### Finding a suitable density among crystals of the Cu3Au type

The aim is to find, among 16 crystals of the Cu3Au type, a crystal with a density of 8.780 g/cm³, allowing 0.400 g/cm³. Calculations with PBE in VASP are done for one candidate after another.

For every candidate, the mean atomic mass is known in advance and is given in the following table.

| candidate | mean atomic mass (u) |
|---|---|
| Mo3S | 80 |
| YbAl3 | 63 |
| Ca3Mn | 44 |
| BeSn3 | 91 |
| Hf3Ti | 146 |
| NbSi3 | 44 |
| MgAs3 | 62 |
| Y3Cr | 80 |
| Tl3Ru | 179 |
| Cs3C | 103 |
| Ru3N | 79 |
| Tl3W | 199 |
| W3O | 142 |
| MoPb3 | 179 |
| Cu3Pd | 74 |
| RuSn3 | 114 |

Within crystals of the Cu3Au type, earlier results link a higher mean atomic mass to a higher density in most cases, which offers a guide for the search.

The search starts with BeSn3, whose density is found to be 6.453 g/cm³. Being below the target, this result leads us to RuSn3, which has a higher mean atomic mass of 114 u. The calculation returns 8.667 g/cm³. That crystal meets the target within the tolerance, so the search concludes here, having taken two runs.